Screening crystals that contain gallium for a target elastic constant C12

Which of 12 crystals that contain gallium has an elastic constant C12 of 139.2 GPa, within 5.0 GPa? The elastic constant C12 is calculated with SevenNet-l3i5+D3(BJ) in SevenNet for one candidate at a time. Formation energy from earlier calculations, by candidate:

\begin{tabular}{lrr}
\hline
candidate & structure & formation energy (eV/atom) \\
\hline
AlGaSbAs & R3m & -0.23 \\
ZnGaTlO4 & R3m & -1.36 \\
GaInTe2 & P-6m2 & -0.29 \\
GaInS2 & R3m & -0.63 \\
ScZn3GaO6 & R3m & -1.94 \\
GaInAs2 & P3m1 & -0.21 \\
AlGaO3 & R32 & -2.50 \\
Ga2InP3 & P6\_3mc & -0.29 \\
ScAl2GaN4 & P4mm & -1.20 \\
Al4GaAs4P & I-4 & -0.45 \\
GaInS2 & P-6m2 & -0.64 \\
ScAlGa2S6 & R3 & -1.11 \\
\hline
\end{tabular}

Earlier results for crystals that contain gallium show that those with a higher formation energy mostly have a lower elastic constant C12. This guides the choice of candidates. ScAlGa2S6 is calculated first: 78.2 GPa. That is too low. Next comes a crystal with a lower formation energy: ScZn3GaO6, at -1.94 eV/atom. It gives 163.9 GPa. A candidate with a higher formation energy should bring the value down. The next one is ZnGaTlO4, whose formation energy is -1.36 eV/atom, and it gives 120.5 GPa. In total, three runs were made. The wanted formation energy was expected between -1.94 eV/atom and -1.36 eV/atom, judging by the results and the rule that directed the search. The untried candidates all lie outside this range. The closest result belongs to ZnGaTlO4: 120.5 GPa.